### Choosing the biaxial strain in the (0001) plane that gives CaGaSiH (P3m1) its target elastic constant C12

Find the biaxial strain in the (0001) plane that brings the elastic constant C12 of CaGaSiH (P3m1) to 56 GPa within 2 GPa. Calculations use PBEsol in Quantum ESPRESSO 7.5. Restrict the search to -3, -1.5, 0, +1.5 and +3 %, since these are the only settings at which runs can be carried out.

We start at 0 % and obtain 47 GPa. The value is below the target. With a single run the direction is unknown, so we try +1.5 %, which gives 39 GPa. Linearly, the target would lie at about -1.7 %. The closest setting available is -1.5 %. It gives 55 GPa. This falls within the tolerance, which ends the search.

The table below lists every run described above, in the order in which it was carried out.

```
strain (%)  C12 (GPa)
0                  47
1.5                39
-1.5               55
```